For SiGe2 (C2/m), the mean nearest-neighbour distance is to be brought to 2.389 Å, within 0.001 Å, by choosing the biaxial strain in the (010) plane. Calculations with Tersoff in LAMMPS 22 Jul 2025 at different settings settle the question. Here the available settings are -0.5, 0, +0.5 and +1 %, and results exist for no others.

A first calculation at 0 % yields 2.396 Å.

As the value we have is too high, we use the fact that stretching a crystal usually moves its atoms apart to decide where to go next. This points to -0.5 %, for which the calculation gives 2.390 Å. This meets the target of 2.389 Å within the tolerance, which ends the search.